### Finding the strain along [110] under uniaxial stress that gives TiCo2Sn (Heusler) a chosen density

At what strain along [110] under uniaxial stress does the density of TiCo2Sn (Heusler) reach 8.427 g/cm³, to within 0.006 g/cm³? We answer this with PET-OMat-S calculations in UPET. Since calculations could be done at -1, 0, +1 and +2 % only, the question must be answered among these values.

We begin at 0 % and obtain 8.387 g/cm³. At present the result is too low. We know that stretching a crystal usually lowers its density, and this points towards -1 %. That setting gives 8.428 g/cm³. Since this is within the tolerance of the target value, the search is complete after two runs. Interpolation between the calculated points puts the setting for exactly 8.427 g/cm³ at about -0.98 %.